My aim was a crystal with an elastic constant C12 of 55 GPa, within 2 GPa, chosen from 9 crystals of the ReO3 type. I calculated each candidate's elastic constant C12 in turn with PET-OMat-S in UPET. Before choosing, it helps to look at the mean nearest-neighbour distance of the candidates, which earlier calculations have already supplied. The table below gathers them.

```
candidate  mean nearest-neighbour distance (Å)
OsO3                                      1.89
MoO3                                      1.91
YBr3                                      2.79
Cu3N                                      1.91
YH3                                       2.13
YF3                                       2.19
WO3                                       1.93
ReO3                                      1.90
YCl3                                      2.64
```

For crystals of the ReO3 type, earlier results show a clear tendency: a larger mean nearest-neighbour distance mostly comes with a lower elastic constant C12. I let this guide the choice.

The first candidate is YBr3, and its elastic constant C12 comes out as 6 GPa. Since the value is too low, I chose YH3, with a mean nearest-neighbour distance of 2.13 Å, which is smaller. The result is 4 GPa. That step with YH3 took me further from the target, which shows that the mean nearest-neighbour distance is not everything. The search goes on. Falling short of the target, I turned to a crystal with a smaller mean nearest-neighbour distance, OsO3 at 1.89 Å. It gives 58 GPa. Drawing a straight line through the last two results, I expect the target near a mean nearest-neighbour distance of 1.90 Å. The closest candidate left is ReO3, at 1.90 Å, which gives 55 GPa. This crystal fits the target of 55 GPa, and I stopped there after four runs.